## Finding the pressure that gives ZnAu2SiS4 (I-42m) a chosen lattice parameter a

Our goal: tune the pressure until the lattice parameter a of ZnAu2SiS4 (I-42m) comes to 5.143 Å, to within 0.007 Å. Each run is an r2SCAN calculation done in the unnamed plane-wave code. The list of possible settings is short: 0, 2, 4 and 6 GPa. Nothing outside that list can be run.

A first run at 0 GPa gives 5.288 Å.
The result is too high. It helps to recall that pressure usually shortens the lattice parameters. Following that, we try 4 GPa, which gives 5.188 Å.
Putting a straight line through the last two results puts the target at roughly 5.8 GPa. The closest setting is 6 GPa, and there we get 5.142 Å.
This result is close enough to the target of 5.143 Å, which ends the search.